## Selecting among crystals of space group P6_3/mmc by c-axis phonon-limited resistivity at 300 K

The search asks which of 12 crystals of space group P6_3/mmc has a c-axis phonon-limited resistivity at 300 K of 42.32 μΩ cm, within 2.00 μΩ cm. The c-axis phonon-limited resistivity at 300 K is calculated with PBEsol in the unnamed plane-wave code, one candidate at a time. Earlier calculations supply the Drude plasma energy of the candidates, and the table below gathers these values.

```
candidate	Drude plasma energy (eV)
Cu	8.716
Sc2In	2.876
Zr2S	2.733
LiAgGe	6.420
LiAuGe	6.543
Hf2S	3.158
SrPtAs	4.710
Ti2Ga	3.640
Ti2Al	3.291
Y	3.618
Ag	8.941
ReB2	6.132
```

Earlier results for crystals of space group P6_3/mmc show that those with a higher Drude plasma energy mostly have a lower c-axis phonon-limited resistivity at 300 K, and this guided the choice of candidates.

1. The search begins with Ag, and the calculation gives 1.77 μΩ cm.
2. Being below the target, this calls for a lower Drude plasma energy. The next candidate is therefore Cu, whose Drude plasma energy of 8.716 eV leads to 1.88 μΩ cm.
3. To bring the value up, the search turns to LiAuGe, which has a lower Drude plasma energy of 6.543 eV. Its result is 18.36 μΩ cm.
4. The last two results, joined by a straight line, point to a Drude plasma energy of about 3.384 eV. Since Ti2Al comes nearest among those left, with 3.291 eV, it is calculated next and gives 41.76 μΩ cm.

This crystal is the one that was looked for, and the search stopped here.